Aim: find the biaxial strain in the (111) plane at which ScS (rock salt) has a density of 3.595 g/cm³, within 0.008 g/cm³. Method: PBEsol, run in GPAW. Calculations are limited to 0, +1.5, +3 and +4.5 %.

Starting at 0 %, the value comes out at 3.753 g/cm³. So far the result is too high. It is known that stretching a crystal usually lowers its density. The search therefore moves to +1.5 %, which gives 3.704 g/cm³. A straight line through the last two runs reaches the target at about +4.8 %. The nearest available setting, +4.5 %, gives 3.599 g/cm³. The result is within the tolerance. The search is complete after three runs.

The runs so far, listed in the order in which they were carried out.

```
strain (%)  density (g/cm³)
0                     3.753
1.5                   3.704
4.5                   3.599
```